Which of these 14 crystals of space group I4/mmm reaches a volume per atom of 27.74 Å³, to within 0.60 Å³? Candidates were calculated one by one, r2SCAN+D4 in VASP 6.6.1.

Candidates with their known mean atomic mass:

```
candidate  mean atomic mass (u)
LaC2                       54.3
Bi2SO2                     96.4
AgTeSe2                    98.4
HgI                       163.7
HgBr                      140.2
BaO2                       56.4
HgCl                      118.0
LiCl                       21.2
Bi2TeO2                   115.5
BaIn4                     119.3
AgTe2Se                   110.5
HgF                       109.8
Bi2SeO2                   105.8
BaAl4                      49.1
```

Previous results for crystals of space group I4/mmm say that a higher mean atomic mass mostly means a larger volume per atom, at least within this group. The search relies on that.

1. The calculated volume per atom of Bi2SO2, the first candidate, is 17.48 Å³.
2. That is below target. Next is HgI, with a higher mean atomic mass of 163.7 u. Result: 36.28 Å³.
3. Linear estimate from the last two points: mean atomic mass about 133.1 u. Nearest candidate left: HgBr at 140.2 u. Result: 30.73 Å³.
4. Fitting a line through the last two results gives a mean atomic mass of roughly 127.5 u. Of the remaining crystals, BaIn4 comes closest with 119.3 u, and gives 29.91 Å³.
5. The result is too high. Bi2SeO2, whose mean atomic mass is 105.8 u and so lower, gives 18.35 Å³.
6. From a straight-line estimate the target should lie at a mean atomic mass of about 116.8 u. Next is HgCl (118.0 u), giving 27.53 Å³.

That is close enough to 27.74 Å³ to be within the tolerance, so this crystal is the one sought.